**Crystals of space group Cm that contain silicon: which one has the wanted Debye temperature**

Among 8 crystals of space group Cm that contain silicon, one with a Debye temperature of 327.9 K is sought, within 10.0 K. The candidates are calculated one by one with PET-OMAD-S in UPET. For every candidate, the mean atomic mass is already available. The list follows.

| candidate | mean atomic mass (u) |
|---|---|
| LiSiGeN3 | 24.95 |
| Si5GeSnPb | 67.37 |
| Si2Ge3Pb | 80.21 |
| Si5SnC2 | 35.39 |
| Si10GeC | 30.46 |
| Ba2AlGaSi2H2 | 53.69 |
| Si4GeSnPbC5 | 47.58 |
| TaSi3Ge2C2 | 54.31 |

For crystals of space group Cm that contain silicon, earlier data link mean atomic mass and Debye temperature in opposite directions. A higher mean atomic mass mostly comes with a lower Debye temperature. The search follows this link.

First, Si10GeC is calculated. It gives 565.5 K. This lies above the target. Next is Si5GeSnPb, whose mean atomic mass is higher, at 67.37 u. Its result is 298.1 K. A straight line through the last two results puts the target at a mean atomic mass of about 63.26 u. Of the crystals left, TaSi3Ge2C2 comes nearest, with 54.31 u. It gives 480.9 K. The search stops with no crystal found. To fit, a crystal would need a mean atomic mass of at least 54.31 u and at most 67.37 u. This follows from the results of three runs and from the rule used to pick candidates. No remaining candidate has such a mean atomic mass. The nearest value came from Si5GeSnPb, which has 298.1 K.